Screening crystals that contain mercury by density

The task is to find, among 13 crystals that contain mercury, one whose density is 8.0 g/cm³ within 0.1 g/cm³. The density comes from SOGGA calculations in VASP 6.6.1, run for one candidate at a time.

Every candidate has a known mean atomic mass, shown in the following table.

```
candidate	structure	mean atomic mass (u)
MgHg2PbTe4	R3m	142.89
HgS	wurtzite	116.33
Cu2HgSnSe3S	Cm	89.42
Cu2HgSnSe2S2	Fmm2	83.56
Cu2HgSiS4	Pmn2_1	60.50
HgTe	zinc blende	164.09
CdCu4HgSn2Te8	Amm2	114.09
CdHgO2	P4/nmm	86.25
Cu2HgPbTe4	I-42m	130.66
Hg3Se2S	P3m1	131.96
LiCuHgPbTe4	I-4	123.58
MgHgTe2	P-4m2	120.02
Cu2HgSnSeS3	Cm	77.69
```

For crystals that contain mercury, earlier results link a higher mean atomic mass to a higher density in most cases. This is used to pick the next candidate.

The search begins with LiCuHgPbTe4, which gives 6.6 g/cm³. To bring the value up, the next candidate has a higher mean atomic mass: HgTe (164.09 u). The result is 8.0 g/cm³. That result is within the tolerance of the target, so this is the crystal the search was after.